At which biaxial strain in its plane does the ionisation energy of MnBi2Te4 (single layer) reach 4.90 eV, within 0.01 eV? To answer this, we ran PBE calculations in SIESTA 5.4.2. Keep in mind that results exist only at 0, +1, +2 and +3 %.

The search begins at 0 %, with a result of 4.82 eV. At the end of the range, the first run gave a value that is too low. That leaves settings on one side only. Next is +2 %, which gives 4.98 eV.

Drawing a straight line through the last two results puts the target near +1.0 %. The nearest setting we can use is +1 %, with a result of 4.91 eV. That is within the tolerance, so the search stops here.

All runs mentioned so far are collected below, in the order they were carried out.

| strain (%) | ionisation energy (eV) |
|---|---|
| 0 | 4.82 |
| 2 | 4.98 |
| 1 | 4.91 |